Identifying a crystal with the required effective electron mass among crystals that contain oxygen

The aim is to identify which of 11 crystals that contain oxygen has an effective electron mass of 0.790 mₑ, within 0.020 mₑ. The effective electron mass is calculated for one candidate at a time, using PBE in GPAW. The minimum direct gap of each candidate is known from earlier calculations and is listed below.

| candidate | structure | minimum direct gap (eV) |
|---|---|---|
| CaMoGeO6 | P312 | 2.063 |
| ZrGeO4 | I4_1/a | 3.850 |
| HfGeO3 | Amm2 | 3.050 |
| BaTa2Nb2O11 | R-3m | 2.548 |
| Hf3TiO8 | C222 | 2.992 |
| Cs2Na2Sb2O5 | Cm | 2.883 |
| ZrHfO4 | P2_1/m | 4.332 |
| Mg2ZnCdO4 | P3m1 | 0.981 |
| CsAgO | I4/mmm | 1.459 |
| LaTaPb2O6 | C2/m | 2.045 |
| NaLaZr2O6 | Pmm2 | 3.770 |

Among crystals that contain oxygen, a larger minimum direct gap has mostly been found together with a larger effective electron mass in earlier results, and the search is directed accordingly.

Starting with Mg2ZnCdO4, the result obtained is 0.236 mₑ. This is too low, so a crystal with a larger minimum direct gap is chosen next: HfGeO3, with a minimum direct gap of 3.050 eV. It gives 0.584 mₑ. On a linear estimate from the last two results, the target corresponds to a minimum direct gap of about 4.275 eV. The candidate nearest to this is ZrHfO4, at 4.332 eV, and the calculation gives 0.906 mₑ. Fitting a straight line to the last two points gives a minimum direct gap of roughly 3.870 eV for the target. Among the candidates left, ZrGeO4, with 3.850 eV, is closest. Its result is 0.793 mₑ. This is the crystal that was sought, and the search concludes here.